Screening films with (10-10) faces for a target maximum atomic spin moment

The target is a maximum atomic spin moment of 3.385 μB ± 0.100 μB. Among 14 films with (10-10) faces, candidates are calculated one by one using PBE (VASP). Earlier calculations give the density of states near the Fermi level of each candidate:

| candidate | crystal structure | film | DOS within 0.2 eV of the Fermi level (states/eV per atom) |
|---|---|---|---|
| MnNiTe2(10-10) | P-3m1 | 3.5 Å | 0.70 |
| MnBi(10-10) | NiAs type | 11.2 Å | 0.50 |
| Mn3Bi2P(10-10) | – | 11 Å, P at the surface | 0.50 |
| Co2Rh(10-10) | CdI2 type | 9.0 Å | 1.31 |
| CoF3(10-10) | R-3c | 7.4 Å | 0.52 |
| CoAg(10-10) | R-3m | 6.3 Å | 1.17 |
| TiCrS2(10-10) | P-3m1 | 5.9 Å | 0.35 |
| Ni(10-10) | – | 9 Å, Ni at the surface | 1.89 |
| CrSb(10-10) | – | 10 Å, Sb at the surface | 0.46 |
| NiAu(10-10) | R-3m | 5.7 Å | 1.27 |
| Ti3SeS2(10-10) | – | 8 Å, Se at the surface | 0.91 |
| FePt(10-10) | R-3m | 5.5 Å | 1.01 |
| NiCu3Pt2(10-10) | P-3m1 | 4.7 Å | 1.01 |
| AlCo(10-10) | R-3m | 5.5 Å | 0.87 |

Previous results for films with (10-10) faces establish a tendency for the maximum atomic spin moment to be smaller where the density of states near the Fermi level is higher. The search makes use of this. Initial candidate: CoF3(10-10), with 3.010 μB. The value falls short of the target. TiCrS2(10-10), whose density of states near the Fermi level is lower at 0.35 states/eV per atom, is calculated next. It gives 3.374 μB. As this result lies within tolerance of the target value, this crystal is the one sought.